### Adjustment of the effective electron mass of Zr2SiGeO8 (I-4) by variation of strain along [001] under uniaxial stress

Calculations with PBEsol in VASP were used to establish at which strain along [001] under uniaxial stress the effective electron mass of Zr2SiGeO8 (I-4) comes to 1.684 mₑ, with a tolerance of 0.008 mₑ. The runs are restricted to the settings -3.6, -2.4, -1.2 and 0 %.

The first run, at 0 %, gave 1.601 mₑ.

The first run was made at the extreme end of the available settings, and its result was too low. Only settings on one side therefore remain, and −2.4 % was taken next. It gave 1.711 mₑ.

Since the target is bracketed by the runs at −2.4 % and 0 %, the next run was placed at −1.2 %, giving 1.686 mₑ.

With this result inside the tolerance, the search was concluded after three runs.

If exactly 1.684 mₑ is required, interpolation between the runs gives a setting of about −1.17 %.